TaNbN2 (Pmma): strain along [010] under uniaxial stress required for a given transverse strain

Task: find the strain along [010] under uniaxial stress at which the transverse strain of TaNbN2 (Pmma) reaches -0.197 %, within 0.020 %. Calculations use PBE in Quantum ESPRESSO 7.5. The available settings are limited to -1, -0.5, +0.5 and +1 %, and no runs are possible in between.

The initial calculation is made at -1 % and returns 0.250 %. Status: the value is too high. It is known that a crystal that is stretched in one direction usually shrinks across it. Setting -0.5 % lies on the side this indicates, and its result is 0.123 %. Correct direction, insufficient step. Continuing to +0.5 % gives -0.122 %. Fitting a straight line to the last two results puts the target near +0.81 %. A run at +1 %, the nearest available setting, yields -0.238 %. Between +0.5 % and +1 % there is no further setting to try, and the target of -0.197 % sits between their results without either being close enough. The nearest value is -0.238 %, from +1 %. Interpolation between the two points puts the target at about +0.82 %.